This section looks for a crystal among 11 crystals of two elements whose minimum optical phonon frequency is 53.8 cm⁻¹, within 8.0 cm⁻¹. Candidates are calculated one after another with LDA in VASP 6.6.1. The table below lists the volume per atom of each candidate, taken from earlier calculations.

| candidate | volume per atom (Å³) |
|---|---|
| ZrHf (WC type) | 21.348 |
| MgF2 (fluorite) | 9.491 |
| VW (Cmmm) | 14.041 |
| V2Co (antifluorite) | 13.310 |
| Zr2Au (I4/mmm) | 20.062 |
| NbN (WC type) | 10.494 |
| SiGe3 (Cmcm) | 21.813 |
| SnO2 (P4_2/mnm) | 11.929 |
| NiW3 (Fm-3m) | 14.325 |
| Hf2Ag (I4/mmm) | 19.261 |
| HfO2 (Pca2_1) | 10.650 |

Within crystals of two elements, earlier results point to a lower minimum optical phonon frequency for those with a larger volume per atom, in most cases. This serves as a guide in the search.

For SnO2, the first candidate, the result is 101.4 cm⁻¹.

With the result too high, V2Co follows, having a larger volume per atom of 13.310 Å³. It gives 223.6 cm⁻¹.

This does not fit the rule of thumb: the result for V2Co is further from the target, showing that volume per atom alone does not settle it. The search continues. Since the value is above the target, a candidate with a larger volume per atom is chosen: Hf2Ag, at 19.261 Å³. Its result is 111.3 cm⁻¹.

The result exceeds the target. Moving to a larger volume per atom, the next candidate is ZrHf (21.348 Å³), which gives 72.8 cm⁻¹.

That is too high, so a crystal with a larger volume per atom comes next: SiGe3, with 21.813 Å³. It gives 58.2 cm⁻¹.

Here the search is complete. This is the crystal that matches 53.8 cm⁻¹.